## Minimum direct gap of Si (diamond) as a function of thickness of a hydrogen-capped film with (110) faces

The search determines the thickness of a hydrogen-capped film with (110) faces at which the minimum direct gap of Si (diamond) reaches 1.147 eV to within 0.060 eV, using LDA calculations in SIESTA. Results are available solely for 3.8, 5.8, 7.7 and 9.6 Å.

The search starts at 9.6 Å, with 0.957 eV. The next run uses 7.7 Å and gives 1.116 eV. It lies on the only remaining side, because the first run, at an extreme setting, was too low. This meets the target within the tolerance and concludes the search.